## Searching crystals that contain barium for a chosen formation energy

Which of 11 crystals that contain barium has a formation energy of -1.45 eV/atom, within 0.10 eV/atom? We calculate the formation energy for one candidate at a time, with r2SCAN in VASP 6.6.1.

We already have the mean nearest-neighbour distance for all candidates from earlier calculations. They are listed below.

```json
[
  {"candidate": "Ba2SrHf4PbO12", "structure": "I4/mmm", "mean nearest-neighbour distance (Å)": 2.23},
  {"candidate": "BaSr2Si6N2O12", "structure": "P-3", "mean nearest-neighbour distance (Å)": 1.76},
  {"candidate": "BaSrPb4", "structure": "P2_1/m", "mean nearest-neighbour distance (Å)": 3.20},
  {"candidate": "Ba3WS6", "structure": "Fm-3m", "mean nearest-neighbour distance (Å)": 2.69},
  {"candidate": "Ba4NbInO8", "structure": "C2/m", "mean nearest-neighbour distance (Å)": 2.22},
  {"candidate": "BaGe2Pb", "structure": "C2/m", "mean nearest-neighbour distance (Å)": 2.99},
  {"candidate": "BaCaZr2O6", "structure": "Cmmm", "mean nearest-neighbour distance (Å)": 2.21},
  {"candidate": "BaSrO2", "structure": "P-6m2", "mean nearest-neighbour distance (Å)": 2.64},
  {"candidate": "Ba3P2S8", "structure": "P-3m1", "mean nearest-neighbour distance (Å)": 2.29},
  {"candidate": "Ba3PbO4", "structure": "Amm2", "mean nearest-neighbour distance (Å)": 2.52},
  {"candidate": "BaSrZr2O6", "structure": "Pmma", "mean nearest-neighbour distance (Å)": 2.21}
]
```

Earlier results for crystals that contain barium show a pattern. Those with a larger mean nearest-neighbour distance mostly have a higher formation energy. We use this to choose the next candidate.

We begin with Ba4NbInO8 and obtain -2.93 eV/atom. This lies below the target. So we move to a larger mean nearest-neighbour distance. Ba3WS6 has 2.69 Å and gives -1.48 eV/atom. So this is the crystal we were looking for.